## Crystals that contain germanium: finding a match for a target minimum direct gap

We're looking among 11 crystals that contain germanium for one with a minimum direct gap of 0.72 eV, to within 0.08 eV. We work through them one by one, using RPBE in GPAW 26.7.0. The table below collects the mean nearest-neighbour distance of the candidates, as found in earlier calculations.

<table>
<tr><th>candidate</th><th>mean nearest-neighbour distance (Å)</th></tr>
<tr><td>SiGe (P-6m2)</td><td>2.44</td></tr>
<tr><td>SiGe (R-3m)</td><td>2.44</td></tr>
<tr><td>Si4GeSn (P3m1)</td><td>2.42</td></tr>
<tr><td>Si3Ge (P-4m2)</td><td>2.40</td></tr>
<tr><td>GeO2 (P3_221)</td><td>1.79</td></tr>
<tr><td>Si2GeSnO8 (Cmm2)</td><td>1.84</td></tr>
<tr><td>Ru4Si3Ge (R3)</td><td>2.43</td></tr>
<tr><td>Si5Ge (P3m1)</td><td>2.39</td></tr>
<tr><td>Si7Ge (Amm2)</td><td>2.39</td></tr>
<tr><td>SiGe (zinc blende)</td><td>2.45</td></tr>
<tr><td>HfSi2GeO8 (Cmm2)</td><td>1.85</td></tr>
</table>

So to pick the next candidate, we lean on what earlier results show for crystals that contain germanium: those with a larger mean nearest-neighbour distance mostly have a smaller minimum direct gap.

We begin with Si4GeSn and get a minimum direct gap of 0.28 eV.

Since the result is below the target, we pick Si5Ge with its smaller mean nearest-neighbour distance of 2.39 Å. That gives 1.33 eV.

The value being too high, the search turns to Si3Ge, which has a larger mean nearest-neighbour distance (2.40 Å). Its calculated value is 0.78 eV.

So this is the crystal we were looking for.